**A target band gap among crystals of three elements**

Which of 14 crystals of three elements has a band gap of 3.6 eV, within 0.1 eV? The band gap is calculated for one candidate at a time, with WC in ABINIT 10.8.3. The crystal structures had been relaxed with HSE06 before these calculations.

Each candidate's mean atomic mass is known beforehand, as listed below.

```
candidate        mean atomic mass (u)
Si3SnO8 (P3)                    27.58
AgGaS2 (I-42d)                  60.43
AlInAs2 (P3m1)                  72.91
B2SbAs (P3m1)                   54.58
SnSiO4 (F-43m)                  35.13
Si2N2O (Cmc2_1)                 20.04
SrSnO3 (Imma)                   50.87
AuIrTe2 (R-3m)                 161.10
SrB2C2 (I4/mcm)                 26.65
B2SbAs (Cm)                     54.58
InAlSb2 (P3m1)                  96.33
AlInP2 (P3m1)                   50.94
SnSiO4 (P4_122)                 35.13
PbTiO3 (P4mm)                   60.61
```

Earlier results for crystals of three elements suggest a rule. A higher mean atomic mass mostly comes with a smaller band gap. Candidates were chosen with this in mind. First, SrSnO3 is tried. It gives a band gap of 1.8 eV. This falls short of the target. Si2N2O is chosen next, since its mean atomic mass of 20.04 u is lower. The result is 5.0 eV. The result is above the target. So the next candidate has a higher mean atomic mass: SnSiO4 (F-43m), at 35.13 u. It gives 3.1 eV. A straight line through the two latest results points to a mean atomic mass near 31.16 u. Si3SnO8 has a mean atomic mass of 27.58 u, the closest among those left. The result is 3.6 eV. This is the crystal that was looked for. No further crystals were checked.